I used PBEsol in the unnamed plane-wave code to find which of 11 films with (101) faces that contain ruthenium reaches a work function of 3.8 eV. The tolerance was 0.1 eV, and each run covered one candidate.

Here is the mean nearest-neighbour distance of each candidate, taken from earlier calculations.

```json
[
  {"candidate": "Al5Co4Ru(101)", "crystal structure": "P4/mmm", "film": "11.2 Å", "mean nearest-neighbour distance (Å)": 2.4285},
  {"candidate": "TiAl9Co8Ru2(101)", "crystal structure": "–", "film": "11 Å, Ti at the surface", "mean nearest-neighbour distance (Å)": 2.4169},
  {"candidate": "Sc3AuRu2(101)", "crystal structure": "P4/mmm", "film": "12.3 Å", "mean nearest-neighbour distance (Å)": 2.6599},
  {"candidate": "NiRuSi4(101)", "crystal structure": "–", "film": "13 Å, Si at the surface", "mean nearest-neighbour distance (Å)": 2.3062},
  {"candidate": "Ti4NbRu5(101)", "crystal structure": "P4/m", "film": "11.2 Å", "mean nearest-neighbour distance (Å)": 2.5368},
  {"candidate": "Al9Co8Ru2Ge(101)", "crystal structure": "–", "film": "11 Å, Ge at the surface", "mean nearest-neighbour distance (Å)": 2.4311},
  {"candidate": "Al3CuRu2(101)", "crystal structure": "P4/mmm", "film": "11.4 Å", "mean nearest-neighbour distance (Å)": 2.4962},
  {"candidate": "Fe3Ni5Ru2(101)", "crystal structure": "–", "film": "10 Å, Ru at the surface", "mean nearest-neighbour distance (Å)": 2.4657},
  {"candidate": "Al5CoRu4(101)", "crystal structure": "P4/mmm", "film": "11.6 Å", "mean nearest-neighbour distance (Å)": 2.4929},
  {"candidate": "Hf2Nb6Ru(101)", "crystal structure": "–", "film": "9 Å, Hf at the surface", "mean nearest-neighbour distance (Å)": 2.7128},
  {"candidate": "Nb8Ru(101)", "crystal structure": "I4/mmm", "film": "9.2 Å", "mean nearest-neighbour distance (Å)": 2.6407}
]
```

Earlier results for films with (101) faces that contain ruthenium show that those with a larger mean nearest-neighbour distance mostly have a smaller work function. I used that to choose among the candidates.

1. The search began with Sc3AuRu2(101). That gives 3.4 eV.
2. The result is below the target. I moved to a crystal with a smaller mean nearest-neighbour distance, Nb8Ru(101) with 2.6407 Å. It comes out at 3.8 eV.

So this is the crystal that meets 3.8 eV.